### A search over share of Si replaced by Ti for a chosen density of SiO2 (I-42d)

The aim was to find the share of Si replaced by Ti at which the density of SiO2 (I-42d) reached 1.82 g/cm³, within 0.01 g/cm³. This was done with SevenNet-0 calculations in SevenNet 0.13.0. The calculations were restricted to the settings 0, 25, 50, 75 and 100 %, and no other values were accessible.

The search began at 50 %, which gave 1.85 g/cm³.
Too high a value had been obtained, and with only one run the direction was unclear. At 0 %, the second run gave 2.12 g/cm³.
The change had been in the wrong direction, so 100 %, on the opposite side, was tried next and gave 1.79 g/cm³.
The target lay between the results at 50 % and 100 %, so the next run was made at 75 %, which gave 1.82 g/cm³.
This met the target within the tolerance, which concluded the search.